Selecting a crystal from crystals with the wurtzite structure by its minimum direct gap

This section asks which of 11 crystals with the wurtzite structure reaches a minimum direct gap of 1.6 eV, to within 0.2 eV. Candidates are calculated one by one with PBE+D3 in CP2K 2026.2. The table below gives the known mean atomic mass for every candidate.

| candidate | mean atomic mass (u) |
|---|---|
| InP | 72.9 |
| LiF | 13.0 |
| BP | 20.9 |
| LiBr | 43.4 |
| AlSb | 74.4 |
| MgO | 20.2 |
| ZnSe | 72.2 |
| CdSe | 95.7 |
| CdS | 72.2 |
| LiCl | 21.2 |
| AlAs | 51.0 |

Earlier results for crystals with the wurtzite structure point to a relation between mean atomic mass and minimum direct gap. A higher mean atomic mass mostly comes with a smaller minimum direct gap. The search is guided by this relation.

The first candidate is CdS. Its minimum direct gap comes out as 1.1 eV.

Being below the target, this calls for a candidate with a lower mean atomic mass. AlAs, at 51.0 u, gives 1.7 eV.

The target was 1.6 eV, and this result lies within the tolerance. This crystal is therefore the one that was sought.